The aim here is to find the biaxial strain in the (100) plane at which the mean nearest-neighbour distance of CdP2 (Pna2_1) reaches 2.2957 Å, within 0.0007 Å. This is done with calculations using PBEsol in Quantum ESPRESSO. Only a fixed set of settings is available for the runs, namely -1, 0, +1 and +2 %.

A first run is made at 0 %, and it gives 2.2914 Å. Because stretching a crystal usually moves its atoms apart, and the value at this point is too low, it makes sense to move to +2 %. This run gave 2.3007 Å.

From the last two runs, a straight line would reach the target near +0.9 %. Since the nearest available setting is +1 %, the next run uses it and gives 2.2961 Å. This meets the target of 2.2957 Å within the tolerance, and the search ends.

To make the steps easier to follow, every run described above is listed in the table below in the order it was made.

```
strain (%)  mean nearest-neighbour distance (Å)
0                                        2.2914
2                                        2.3007
1                                        2.2961
```